Calculations with LDA in FLEUR are run on one candidate at a time to find which of 8 crystals that contain antimony has an effective electron mass of 0.559 mₑ, within 0.020 mₑ. All structures were relaxed with PBE+D3(BJ) before these calculations.

Below is the band gap of each candidate, taken from earlier calculations.

| candidate | band gap (eV) |
|---|---|
| Sb2IBrO2 (P4mm) | 1.13 |
| AgSbBr4 (P2/m) | 1.24 |
| BiSbBr6 (C2) | 2.16 |
| BiSbSe2S (R3m) | 0.34 |
| Sb2TeSeS (P2/m) | 0.31 |
| InSbSe3 (R3m) | 0.31 |
| InSbS3 (R3m) | 0.67 |
| CuSbCl4 (C2/m) | 0.56 |

For crystals that contain antimony, earlier data link a larger band gap to a larger effective electron mass in most cases, and this steers the selection.

Starting with Sb2TeSeS, the calculated effective electron mass is 0.111 mₑ. That is too low. The next candidate has a larger band gap: BiSbBr6 (2.16 eV), which gives 0.565 mₑ. This crystal is the one sought, and the search ends.